**Identifying a crystal with a specified electron affinity among films with (11-20) faces that contain antimony**

The task is to identify, among 13 films with (11-20) faces that contain antimony, one with an electron affinity of 3.89 eV within 0.03 eV. Calculations with HSE06 in VASP are carried out for one candidate at a time. The geometries were not relaxed in the present calculations. They had been relaxed earlier with PBE. For each candidate, the band gap has been determined in earlier calculations. These values are as follows.

```
candidate	crystal structure	film	band gap (eV)
In2SbP(11-20)	P3m1	6.7 Å	1.30
In4BiSbP2(11-20)	–	9 Å, Bi at the surface	1.36
AlBSbAs(11-20)	R3m	3.9 Å	1.96
Al4GaSb5(11-20)	R3m	8.8 Å	1.35
Li3LaSbP(11-20)	P3m1	8.9 Å	1.34
In2BiSb(11-20)	R3m	9.5 Å	0.82
GaIn2SbP2(11-20)	P3m1	4.3 Å	2.22
Al5B5Sb2As8(11-20)	–	9 Å, Sb at the surface	1.03
Al4Sb2AsP(11-20)	R3m	10.5 Å	1.16
InSb(11-20)	wurtzite	7.0 Å	1.26
Al2InSb2As(11-20)	P3m1	4.4 Å	2.13
GaIn2Sb2As(11-20)	P3m1	4.5 Å	1.77
GaInSb2(11-20)	R3m	11.4 Å	1.02
```

Within films with (11-20) faces that contain antimony, earlier results suggest that the electron affinity is mostly smaller where the band gap is larger. The candidates are chosen with this in mind.

The first candidate is Al4Sb2AsP(11-20), whose electron affinity comes out as 4.25 eV.

Since the value exceeds the target, the next candidate was chosen with a larger band gap. This is GaIn2Sb2As(11-20), at 1.77 eV, and the result was 3.56 eV.

Joining the last two results by a straight line gives a band gap of about 1.48 eV for the target. Among those left, In4BiSbP2(11-20) (1.36 eV) is nearest, and its result was 3.58 eV.

Since the value falls short of the target, the next candidate was chosen with a smaller band gap. This is InSb(11-20), at 1.26 eV, and the result was 4.02 eV.

The last two results, taken on a straight line, point to a band gap of approximately 1.29 eV. This is best matched among the remaining crystals by In2SbP(11-20), with 1.30 eV. The result was 4.10 eV.

The outcome for In2SbP(11-20) departs from the rule of thumb, as it moved away from the target. This shows that band gap alone does not decide the matter. The search goes on. Since the value exceeds the target, the next candidate was chosen with a larger band gap. This is Al4GaSb5(11-20), at 1.35 eV, and the result was 3.87 eV.

As this agrees with the target of 3.89 eV, the crystal in question is the one sought, found after six runs.